### The minimum direct gap of SiO2 (P3_121) as a function of biaxial strain in the (0001) plane

At which biaxial strain in the (0001) plane does the minimum direct gap of SiO2 (P3_121) reach 6.20 eV, within 0.01 eV? I answer this question with calculations using PBE+D3(BJ) in GPAW. Before these calculations, I relaxed the structures with a different method, PBEsol. Calculations are available only at the following settings: -3, -2, -1 and 0 %.

The run at 0 %, with which I began, gives 6.16 eV. I began at one end of the range of settings, and the result there was too low. All remaining candidates lie on the opposite side, so the second run uses −1 %. It gives 6.20 eV. With this result inside the tolerance, no further runs are needed. The search took two runs.